The biaxial strain in the (100) plane at which the minimum direct gap of KPH2SO3 (Cm) reaches 5.197 eV, within 0.007 eV, is determined from calculations with rSCAN in GPAW. The geometries were not relaxed in these calculations but had been optimized earlier with PBEsol. Only the settings 0, +1, +2 and +3 % could be sampled in the runs.

Starting at 0 %, the calculation yields 5.345 eV.

With the first run placed at the extreme setting and its value too high, all remaining candidates lay on one side. Of these, +2 % was calculated next and yielded 5.247 eV.

The last two runs define a straight line that meets the target near +3.0 %. The closest setting that can be used is +3 %, which gives 5.199 eV.

The target value, 5.197 eV, is thus reached within the tolerance, and the search was stopped.